Using PBEsol in VASP, we calculate the isotopically pure lattice thermal conductivity at 300 K of BAs (zinc blende) at several settings of the strain along [111] under uniaxial stress, looking for the one that gives 1234 W/(m K) within 20 W/(m K). Runs are available at 0, +1.2, +2.4 and +3.6 % and at no other settings.

Starting at 0 %, the calculation returns 1386 W/(m K). The value from the first run, made at the end of the range, is too high. The remaining settings all lie on one side, so +2.4 % comes next. It yields 1281 W/(m K). A straight line through the last two runs reaches the target at about +3.5 %. The nearest available setting is +3.6 %, which gives 1199 W/(m K). None of the available settings gives a result within the tolerance. The target of 1234 W/(m K) falls between the results for +2.4 % and +3.6 %, which are neighbours. The closest is +3.6 %, with 1199 W/(m K). Linear interpolation between the two results suggests the target would be met at about +3.1 %.